Finding the biaxial strain in the (001) plane at which HfTi2TaO8 (Pmmm) has a desired strain normal to the plane

Calculations with r2SCAN in VASP were used to locate the biaxial strain in the (001) plane at which the strain normal to the plane of HfTi2TaO8 (Pmmm) came to 0.4 %, within 0.1 %. Only the settings -1, -0.5, +0.5 and +1 % were available for the calculations.

A first calculation was performed at +0.5 % and yielded -0.2 %.

The value obtained so far was too low. Since a crystal that is stretched in a plane usually gets thinner across it, the search moved to -0.5 %, which gave 0.2 %.

A linear estimate based on the last two runs gave about -1.00 %, and the next calculation was made at the nearest setting, -1 %. It gave 0.5 %.

This met the target of 0.4 % within the tolerance, completing the search after three runs.